For Zn7HgTe7Se (Pm), the strain along [001] under uniaxial stress that brings the minimum direct gap to 0.99 eV within 0.01 eV was sought through calculations with r2SCAN in VASP. Results can be obtained at -2, -1, 0, +1 and +2 %, and at no other settings.

The search was begun at +2 %, where 0.89 eV was obtained. Since the first run, at the outermost setting, gave too low a value, only one direction was left open. Accordingly, +1 % was examined next, and 0.95 eV was obtained. A straight line through the last two runs reaches the target at about +0.3 %. The nearest available setting, 0 %, gave 1.00 eV. The search was concluded at 0 %, where 1.00 eV meets the target, after three runs.